The task is to pick, from 12 crystals that contain aluminium, one with an effective electron mass of 0.605 mₑ, allowing 0.020 mₑ either way. The effective electron mass of each candidate is calculated with PBE in GPAW 26.7.0, one at a time. Earlier calculations already give the band gap of each candidate, as listed in the following table.

| candidate | band gap (eV) |
|---|---|
| Mg4NbAlO8 (I-4) | 3.58 |
| LiMgAlF6 (P312) | 7.45 |
| AlInF6 (R-3) | 5.14 |
| Al2GaF9 (P-3m1) | 5.82 |
| ScAlO3 (P3m1) | 3.24 |
| AlGa5As6 (P3m1) | 0.32 |
| ScAlGa2Se6 (R3) | 0.66 |
| LaTa2AlO8 (C2) | 3.47 |
| AlGa2As2P (I-4m2) | 1.05 |
| YAl3PN3 (Cm) | 1.23 |
| YAlO3 (cubic perovskite) | 2.86 |
| YScAl2N4 (Pmm2) | 0.85 |

For crystals that contain aluminium, earlier results show that the band gap and the effective electron mass mostly rise together, so that a larger band gap goes with a larger effective electron mass. We used this trend to pick the next candidate. We begin the search with Mg4NbAlO8 and obtain an effective electron mass of 0.439 mₑ. We need to bring the value up, so the next crystal should have a larger band gap. We pick AlInF6 (5.14 eV) and get 0.594 mₑ. This is the crystal we were looking for, so the search ends here after two runs.